The pressure at which NbSiAs (P4/nmm) reaches a target density

The aim of this experiment is to find the pressure at which NbSiAs (P4/nmm) has a density of 6.89 g/cm³, with a tolerance of 0.01 g/cm³. The runs use PBE in GPAW 26.7.0. The possible settings for a run are limited to 0, 2, 4 and 6 GPa, so the answer has to be found among these values.

We begin at 0 GPa, which yields 6.64 g/cm³. The value so far is too low. Since pressure raises the density, the next run moves to 4 GPa, which gives 6.81 g/cm³.

Assuming a straight-line dependence through the last two runs, the target would be met at about 5.9 GPa. At 6 GPa, the nearest available setting, the result is 6.89 g/cm³. The target is reached at 6 GPa, where the calculation gives 6.89 g/cm³. In all, three runs were made.